## Finding a crystal with a given Debye temperature among crystals of two elements

BLYP calculations in VASP are run on 12 crystals of two elements, one at a time, until one shows a Debye temperature of 412.80 K within 20.00 K.

Earlier calculations give the mean nearest-neighbour distance of each candidate:

| candidate | structure | mean nearest-neighbour distance (Å) |
|---|---|---|
| YB6 | Pm-3m | 1.8384 |
| YSe | rock salt | 2.9368 |
| YSe | zinc blende | 2.8111 |
| InP | wurtzite | 2.6275 |
| MoB2 | P6/mmm | 1.9854 |
| AlP | wurtzite | 2.4066 |
| AlSb | wurtzite | 2.7389 |
| WB2 | P6/mmm | 1.9849 |
| TiAl | P4/mmm | 2.8479 |
| LaB6 | Pm-3m | 1.8751 |
| GaP | wurtzite | 2.4228 |
| BP | wurtzite | 1.9837 |

The choice follows a trend from earlier results for crystals of two elements: where the mean nearest-neighbour distance is larger, the Debye temperature is mostly lower.

1. The search starts with BP, which yields 1059.67 K.
2. The last result is above the target, so YSe (rock salt) follows, whose mean nearest-neighbour distance of 2.9368 Å is larger. It yields 251.05 K.
3. The last two results, joined by a straight line, point to a mean nearest-neighbour distance of roughly 2.7461 Å. Among those left, AlSb is closest at 2.7389 Å, and its result is 282.50 K.
4. The value is too low. Moving to a smaller mean nearest-neighbour distance, we take InP, whose mean nearest-neighbour distance is 2.6275 Å, and obtain 283.87 K.
5. This is too low, so the next candidate has a smaller mean nearest-neighbour distance: AlP, at 2.4066 Å. It gives 554.25 K.
6. By a linear estimate, the target corresponds to a mean nearest-neighbour distance of about 2.5222 Å. The next candidate is GaP, nearest at 2.4228 Å, which gives 420.34 K.

This is the crystal the search was looking for. It took six runs.